We have 11 crystals of space group Fd-3m that contain oxygen. We want one with a density of 6.55 g/cm³, give or take 0.10 g/cm³. Each candidate is calculated separately with PBE in GPAW 26.7.0. The mean atomic mass does not need to be calculated. The table below gives it for every candidate.

```
candidate,mean atomic mass (u)
Y2Zr2O7,43
FeO2,29
Sr2Ta2O7,59
KAlO2,25
MnO2,29
CsOs2O6,68
Ca2Ta2O7,50
CsAlO2,48
Rh3O4,53
Ta2Zn2O7,55
AlTlO2,66
```

Here is a useful pattern from earlier results. Among crystals of space group Fd-3m that contain oxygen, the density is mostly higher when the mean atomic mass is higher. This guides the search.

First we calculate KAlO2. The result is 2.45 g/cm³. The value lies below the target. The next candidate should have a higher mean atomic mass. AlTlO2 has 66 u, and it gives 6.55 g/cm³. This is the crystal we were looking for. The search stops here.